### Share of O replaced by S needed for the target transverse speed of sound of ZnO (zinc blende)

Using PBE in GPAW, we search for the share of O replaced by S at which the transverse speed of sound of ZnO (zinc blende) equals 2.745 km/s within 0.003 km/s. At present, runs can be done only at 0, 25, 50, 75 and 100 %.

At 0 %, the first run gives 2.725 km/s.
Since the first run, at an extreme setting, came out too low, settings on only one side are left. Next: 25 %, giving 2.735 km/s.
A linear estimate from the last two runs puts the target near 50 %. We run at 50 %, the closest available setting, and get 2.751 km/s.
Neither 25 % nor 50 %, adjacent among the available settings, comes within tolerance of the target, although 2.745 km/s lies between their results. The nearer one is 50 % (2.751 km/s). Interpolating linearly, the target would be reached at about 41 %.